Among 11 crystals that contain tantalum, one with a formation energy of −2.32 eV/atom, within 0.09 eV/atom, was sought. Each candidate was calculated in turn with r2SCAN+rVV10 in VASP. The mean atomic mass of each candidate was already known and is listed below.

```
candidate,structure,mean atomic mass (u)
TiTaMo2O8,Pmm2,46
TaPtTe4,P2/m,148
TaW3,P2/m,183
Ta2VP3,P-6,84
TaW2MoTe8,Pmm2,139
Ba2HfTaO6,Fm-3m,73
Ta3Pb,Pm-3n,188
TaNbTe3S,P3m1,115
TaPt2S6,C2/m,85
TaW2MoS8,Pmm2,75
TaW2MoSe8,Pmm2,106
```

For crystals that contain tantalum, a higher mean atomic mass had mostly gone with a higher formation energy in earlier results, and this was used to decide which candidate to try.

For TaNbTe3S, the first candidate, the formation energy came out as −0.64 eV/atom.

The result was too high. Next came TiTaMo2O8, with a lower mean atomic mass of 46 u, which gave −2.33 eV/atom.

This one fell within the tolerance and was taken as the result of the search for −2.32 eV/atom.